Using PBEsol calculations in SIESTA 5.4.2, one crystal at a time, we look among 14 crystals that contain tantalum for an effective hole mass of 1.3 mₑ, within 0.1 mₑ. For each candidate, the band gap has been calculated before, and we gather these values in the table below.

| candidate | band gap (eV) |
|---|---|
| TaTlCu2S4 (Ama2) | 1.491 |
| K2TaAgS4 (Fddd) | 2.438 |
| Li3TaTe2Se2 (Cmm2) | 1.951 |
| ScTaSi2O8 (I-4m2) | 3.568 |
| LuTa2AlO8 (Immm) | 2.475 |
| Li2TaNbO6 (R-3) | 2.745 |
| TaAu3Te2Se2 (Cmm2) | 0.909 |
| Y2TaNbO8 (P1) | 2.599 |
| Ta3NbN4O4 (Cm) | 1.935 |
| Ta2MoO8 (Cmm2) | 1.002 |
| TaAlPb2O6 (P4/mmm) | 1.382 |
| LuTaO4 (Pnc2) | 3.582 |
| LiTaO2 (P6_3/mmc) | 1.899 |
| Li16TaNbP8O (R3) | 1.776 |

Earlier results give a useful hint here. For crystals that contain tantalum, a larger band gap mostly goes together with a larger effective hole mass, so we can use the band gap of each candidate to guide the choice. The first candidate is LuTaO4, and its effective hole mass comes out as 2.2 mₑ. The value lies above the target, so the next candidate should have a smaller band gap. We take LuTa2AlO8, with 2.475 eV, and obtain 1.3 mₑ. This crystal is therefore the one we were looking for.